We look for the share of Ge replaced by Si that brings the lattice parameter a of Li2La2Ge3 (Cmcm) to 4.4954 Å, allowing a deviation of 0.0010 Å. The runs are PBEsol calculations carried out in VASP 6.6.1. Calculations are available only at 0, 16.7, 66.7, 83.3 and 100 %, so the answer has to be chosen from among these settings.

We begin at 16.7 % and obtain 4.4909 Å. Since the result is too low and a single point gives no direction, a second run at 83.3 % is needed. It yields 4.4723 Å. A linear estimate based on the last two runs gives about 1 %. The nearest possible setting, 0 %, yields 4.4960 Å. The result agrees with 4.4954 Å to within the tolerance, and no further runs are needed.